The aim is to find, among 14 crystals of three elements, one with an effective hole mass of 0.32 mₑ within 0.08 mₑ. Candidates are calculated one by one using LDA (VWN) in FLEUR. These calculations start from structures that had already been relaxed with PBE. The minimum direct gap of each candidate is known from earlier calculations and is listed below.

```
candidate	structure	minimum direct gap (eV)
Sr3PbF8	Pm-3m	5.52
BiHS	P4/nmm	1.21
LiCuS	P6_3/mmc	0.71
SrSnSe2	R-3m	0.97
AlInP2	P-4m2	1.36
AlGa2As3	Imm2	0.46
CsSnBr3	cubic perovskite	0.61
Zn5HgS6	P3m1	0.66
Mg3PbF8	Pm-3m	4.80
Li6CdO4	P4_2/nmc	2.67
YTaO4	P-4m2	2.71
ZnSiN2	R3m	0.69
LiAlO2	R-3m	6.25
ZrGeO4	Cmmm	1.16
```

The choice of candidate is guided by earlier results for crystals of three elements: in these, the minimum direct gap and effective hole mass mostly rise together, so a larger minimum direct gap points to a larger effective hole mass. We begin with YTaO4, which gives 1.33 mₑ. Since the value is too high, AlGa2As3 is tried next because of its smaller minimum direct gap of 0.46 eV. Its result is 0.08 mₑ. The last two results, joined by a straight line, indicate a minimum direct gap of around 0.89 eV. The closest candidate still available is SrSnSe2 (0.97 eV). Its result is 0.32 mₑ. This crystal meets the target of 0.32 mₑ, which concludes the search after three runs.